From 11 crystals of space group Fd-3m, a crystal with a Debye temperature of 402.5 K, within 10.0 K, was sought. Each candidate was calculated individually with PET-MAD-S 1.6 in UPET.

Values of the volume per atom from earlier calculations are given for all candidates in the table that follows.

```
candidate,volume per atom (Å³)
TiS2,19.60
Al3S4,18.20
Pb2SeS,28.13
V2Pb2O7,12.22
SnSe2,27.03
SrSnSe2,29.38
HfS2,23.14
WS2,17.79
ZrNbN2,11.48
SnS2,23.58
CaMgS2,20.26
```

The choice was guided by earlier results for crystals of space group Fd-3m, in which a larger volume per atom mostly went with a lower Debye temperature.

1. For ZrNbN2, the first crystal calculated, the result was 538.3 K.
2. The result was too high, so a crystal with a larger volume per atom was chosen next: Al3S4, with a volume per atom of 18.20 Å³. It gave 455.4 K.
3. According to a linear estimate, the target corresponded to a volume per atom of about 22.49 Å³. The next candidate was HfS2 (23.14 Å³), which gave 266.3 K.
4. A linear estimate from the two most recent results put the target near a volume per atom of 19.58 Å³. The closest remaining candidate was TiS2, with 19.60 Å³, which yielded 396.7 K.

This matched the target of 402.5 K within the tolerance, so this crystal was the one being looked for.